**Finding the biaxial strain in the (110) plane that gives GaCuSe2 (I-42d) a target density**

Using SevenNet 0.13.0 with SevenNet-0, we search for the biaxial strain in the (110) plane at which GaCuSe2 (I-42d) has a density of 5.365 g/cm³, to within 0.009 g/cm³. Runs can be done at -1.6, -0.8, 0, +0.8 and +1.6 %, but not at any setting in between or beyond.

The first run, at 0 %, gives 5.346 g/cm³.

Physics helps here: stretching a crystal usually lowers its density. As the current value is too low, we move to −1.6 %. The result is 5.432 g/cm³.

The target lies between the results at −1.6 % and 0 %, so the next run is at −0.8 %, between the two. It gives 5.389 g/cm³.

The search ends without a match. The neighbouring settings −0.8 % and 0 % give results on either side of 5.365 g/cm³, and neither falls within the tolerance. Closest is 0 %, at 5.346 g/cm³. Drawing a straight line between them puts the target at roughly −0.35 %.